Candidates from crystals of two elements with a required maximum zone-centre phonon frequency without LO shift

Among 10 crystals of two elements, one with a maximum zone-centre phonon frequency without LO shift of 1267.0 cm⁻¹ (tolerance 10.0 cm⁻¹) is sought. Candidates are calculated one after the other with RPBE in SIESTA.

Previous calculations have established the mean nearest-neighbour distance of each candidate. These values are collected here.

| candidate | structure | mean nearest-neighbour distance (Å) |
|---|---|---|
| Si3Sn | P-3m1 | 2.454 |
| ZrH2 | I4/mmm | 2.097 |
| CdSe | zinc blende | 2.708 |
| RuMo | P4/mmm | 2.766 |
| Al2Pt | antifluorite | 2.598 |
| FeCo | CsCl type | 2.491 |
| LiAu | NiAs type | 2.687 |
| AlP | zinc blende | 2.401 |
| TaAl2 | P6/mmm | 2.675 |
| Al2Ir | P4/mmm | 2.580 |

For crystals of two elements, previous results indicate that the maximum zone-centre phonon frequency without LO shift is mostly lower where the mean nearest-neighbour distance is larger. This trend is used to choose candidates.

Starting with TaAl2, we obtain a maximum zone-centre phonon frequency without LO shift of 369.6 cm⁻¹. This is too low, so a crystal with a smaller mean nearest-neighbour distance is next: AlP, whose mean nearest-neighbour distance is 2.401 Å. It gives 430.8 cm⁻¹. That is below the target, so we choose ZrH2, whose mean nearest-neighbour distance of 2.097 Å is smaller. It gives 1271.8 cm⁻¹. It matches the target of 1267.0 cm⁻¹ within the tolerance, and the search stops after three runs.